Starting from 13 crystals of two elements, candidates were calculated one by one with LDA in the unnamed plane-wave code to find one with a minimum optical phonon frequency of 762.0 cm⁻¹, within 7.0 cm⁻¹.

Earlier calculations had already given the volume per atom for every candidate, as shown in the following table.

```
candidate     structure  volume per atom (Å³)
AlFe7            I4/mmm                10.563
Zn2Ge      antifluorite                16.801
CeO2             rutile                15.117
WSe2           P6_3/mmc                19.541
Ti2O3              R-3c                 9.900
NbCu            WC type                14.410
BN                 Fmm2                 8.791
Zr2Ag            I4/mmm                19.963
TiCu               R-3m                13.240
LiAg2              P2/m                15.004
MoPb2            P6_222                21.020
PtSe2         CdI2 type                19.252
PtTe2         CdI2 type                23.717
```

Earlier results for crystals of two elements showed that those with a larger volume per atom mostly had a lower minimum optical phonon frequency. This guided the choice of candidates.

1. The search started from NbCu, which gave 123.7 cm⁻¹.
2. This was too low, so a crystal with a smaller volume per atom came next: BN, with a volume per atom of 8.791 Å³. It gave 761.5 cm⁻¹.

The search ended here, since this crystal was the one being looked for.